Determination of the biaxial strain in the (100) plane required for a target volume per atom in Sr2TiRuO6 (P4/mmm)

Calculations at the PET-OMat-S level with UPET were used to find the biaxial strain in the (100) plane for which the volume per atom of Sr2TiRuO6 (P4/mmm) equals 12.51 Å³ to within 0.04 Å³. Runs can be performed only at the settings -2.4, -1.2, 0, +1.2 and +2.4 %, and no intermediate values are accessible.

At 0 %, a value of 12.33 Å³ was obtained.

The value obtained so far was too low. Since stretching a crystal usually gives it more volume, the search moved to +1.2 %, which gave 12.52 Å³.

This result agrees with the target within the tolerance, so that no further runs were required.